## Finding the share of Ru replaced by Ir at which Ru (hcp) reaches a target lattice parameter b

For Ru (hcp), which share of Ru replaced by Ir brings the lattice parameter b to 4.7203 Å? We accept a result within 0.0020 Å. Calculations are done with vdW-DF-C09, using SIESTA. The setting is limited to a fixed set. It can take 0, 25, 50, 75 and 100 %, and nothing in between.

We start at 75 %. The result is 4.7105 Å. Too low. With one point the direction is unclear. A second run at 25 % gives 4.6882 Å.

Draw a straight line through the last two points. It hits the target near 97 %. The next run is at 100 % and gives 4.7214 Å. Result: 100 %, with 4.7214 Å. That meets the target. Runs used: three runs.